This entry searches 9 films with (311) faces for one with an electron affinity of 1.5 eV, within 0.1 eV. Each candidate is calculated in turn with PBEsol in Quantum ESPRESSO.

For each candidate, the band gap is known from earlier calculations:

| candidate | crystal structure | film | band gap (eV) |
|---|---|---|---|
| SrF2(311) | fluorite | 10.4 Å | 5.465 |
| CaCl2(311) | fluorite | 10.0 Å | 5.135 |
| Si(311) | diamond | 9.8 Å, H-capped | 1.185 |
| Sn(311) | diamond | 11.8 Å, H-capped | 0.516 |
| NaLi9O5(311) | – | 14 Å, Na at the surface | 1.554 |
| Li9CuO5(311) | – | 14 Å, Cu at the surface | 1.928 |
| Na2Te(311) | antifluorite | 8.7 Å | 1.356 |
| Li9AgO5(311) | – | 14 Å, Ag at the surface | 1.093 |
| Li2O(311) | antifluorite | 13.8 Å | 2.746 |

Earlier results for films with (311) faces show that those with a larger band gap mostly have a smaller electron affinity, which helps guide the choice. The search starts with CaCl2(311), which gives 2.8 eV. Too high. Moving to a larger band gap, the next choice is SrF2(311) (5.465 eV), which yields 1.5 eV. This is the crystal that was being looked for, so the search ends here.